Strain along [110] under uniaxial stress as a handle on the volume per atom of LiVO2 (I4_1/amd)

For LiVO2 (I4_1/amd), we want the strain along [110] under uniaxial stress that gives a volume per atom of 8.899 Å³ within 0.009 Å³. Calculations with PBE in VASP settle this. Runs are possible only at the following settings: -2.4, -1.2, 0, +1.2 and +2.4 %.

Starting at 0 %, we get 8.806 Å³.
The value so far is too low. Since stretching a crystal usually gives it more volume, the next run uses +1.2 %, which gives 8.852 Å³.
From the last two runs, a linear estimate places the target at about +2.4 %. At +2.4 %, the nearest available setting, we obtain 8.900 Å³.
This result is close enough to 8.899 Å³, so we stop here.